**Search over biaxial strain in the (100) plane for a chosen strain normal to the plane of ZrHfAs4 (Pmn2_1)**

Aim of these runs: find the biaxial strain in the (100) plane at which the strain normal to the plane of ZrHfAs4 (Pmn2_1) comes to -2.126 % within 0.200 %. Method: LDA, program: VASP 6.6.1. I can only run the calculations at -3, -1.5, +1.5 and +3 %.

The first setting I try is -1.5 %. Result: 1.240 %. The last result is too high, and a crystal that is stretched in a plane usually gets thinner across it. I therefore chose +1.5 % as the next setting. Result: -1.101 %. Drawing a straight line through the last two results, I expect the target near +2.8 %. I run the closest setting, +3 %, and get -2.075 %. This is close enough to -2.126 %, and the search ends.

I list the runs above again in the table, in the order in which they were made.

| strain (%) | normal strain (%) |
|---|---|
| -1.5 | 1.240 |
| 1.5 | -1.101 |
| 3 | -2.075 |